# Finding the strain along [001] under uniaxial stress that gives GeSnO4 (Cmmm) a chosen maximum zone-centre phonon frequency without LO shift

The question is which strain along [001] under uniaxial stress gives GeSnO4 (Cmmm) a maximum zone-centre phonon frequency without LO shift of 781.1 cm⁻¹, with a tolerance of 0.7 cm⁻¹. Runs with PBEsol in VASP 6.6.1 settle it. We can run the calculation only at -3, -1.5, 0, +1.5 and +3 %.

The first run, at 0 %, gives 773.5 cm⁻¹. The value falls short of the target, and one point alone gives no direction. We therefore run at +3 % and find 767.4 cm⁻¹. A straight line through the last two runs reaches the target at about -3.7 %. The nearest available setting is -3 %, and it gives 780.7 cm⁻¹. This lies within the tolerance, and the search ends after three runs.